Which biaxial strain in the (001) plane gives CdTe (zinc blende) a volume per atom of 34.81 Å³, within 0.08 Å³? Runs with Stillinger-Weber in LAMMPS settle the question. Calculations are available only at the following settings: -2, -1, 0, +1 and +2 %.

The first run, at 0 %, gives 34.43 Å³.

It is known that stretching a crystal usually gives it more volume. As the value is too low, the search moves to +2 % and obtains 35.18 Å³.

By a linear estimate, the target lies at about +1.0 %. The next run uses the nearest available setting, +1 %, and gives 34.81 Å³.

The result meets the target of 34.81 Å³ within the tolerance, so no further run is needed. The search took three runs.